This section determines the share of Ga replaced by Al at which Ga3InO6 (Cm) attains a mean nearest-neighbour distance of 1.8375 Å, with a tolerance of 0.0010 Å. All runs use MACE-MPA-0 in MACE. Only the settings 0, 33.3, 66.7 and 100 % can be computed.

A first calculation at 66.7 % gives 1.8399 Å. The value exceeds the target. To learn the direction, we try 33.3 %, which gives 1.8996 Å.

The value moved away from the target. We therefore turn to 100 %, on the other side, which yields 1.8339 Å. The settings 66.7 % and 100 % are neighbours in the list of those available. The target of 1.8375 Å lies between their results. Neither result falls within the tolerance. The closer of the two is 66.7 %, with 1.8399 Å. A straight line between the two results reaches the target at about 80 %.